One candidate at a time, the transverse speed of sound of 12 crystals that contain carbon is calculated with LDA in the unnamed plane-wave code until one lies within 0.100 km/s of 3.511 km/s. The table below lists the volume per atom for each candidate, taken from earlier calculations.

| candidate | structure | volume per atom (Å³) |
|---|---|---|
| TiSiC2 | P3m1 | 11.310 |
| Si7Ge7SnC | R3m | 19.950 |
| Si2Sn3C | I-4m2 | 22.423 |
| ZrHfC | Pmn2_1 | 15.985 |
| Ti4Fe8Sn3C | Pm-3m | 11.992 |
| Si3SnC4 | P-43m | 11.328 |
| Si7Ge3SnC5 | Cm | 14.013 |
| Sc4C3 | R-3m | 15.230 |
| Si2Pb3C | I-4m2 | 24.981 |
| Si7SnC8 | F-43m | 10.760 |
| Hf4CN2 | I4/mmm | 13.002 |
| SiSn3C4 | P-43m | 14.016 |

In earlier results for crystals that contain carbon, the transverse speed of sound is mostly lower where the volume per atom is larger. This is used to choose the next candidate.

Starting with Si3SnC4, the calculation gives 5.769 km/s. This is too high, so a crystal with a larger volume per atom is next: Si7Ge7SnC, with 19.950 Å³. It gives 3.543 km/s. With this result, the crystal sought has been found.